Calculations with CHGNet 0.3.0 in the chgnet package are run on 12 crystals of three elements, one after the other, until one has a Young's modulus of 175 GPa within 7 GPa.

For each candidate, the mean nearest-neighbour distance from earlier calculations is shown in the table.

| candidate | structure | mean nearest-neighbour distance (Å) |
|---|---|---|
| GaAlAs2 | P-4m2 | 2.48 |
| LiTaO3 | R3c | 1.96 |
| CrFe3O6 | R3 | 1.99 |
| GeSnO4 | Cmmm | 1.95 |
| VSn3O8 | Immm | 2.02 |
| BaCd2As2 | P-3m1 | 2.91 |
| MgFe2O4 | spinel | 2.01 |
| Ta3VO8 | P2/m | 1.98 |
| GaAlSb2 | P-4m2 | 2.68 |
| MgZn2O3 | P3m1 | 2.00 |
| Mg2Cd3S5 | I-4m2 | 2.51 |
| BaZrO3 | cubic perovskite | 2.30 |

The choice is guided by earlier results for crystals of three elements. In these, the Young's modulus is mostly lower where the mean nearest-neighbour distance is larger.

The first candidate is LiTaO3. Its Young's modulus comes out at 161 GPa. This is too low. A crystal with a smaller mean nearest-neighbour distance is next: GeSnO4, with 1.95 Å. It gives 179 GPa. This crystal matches the target. No further candidates are needed.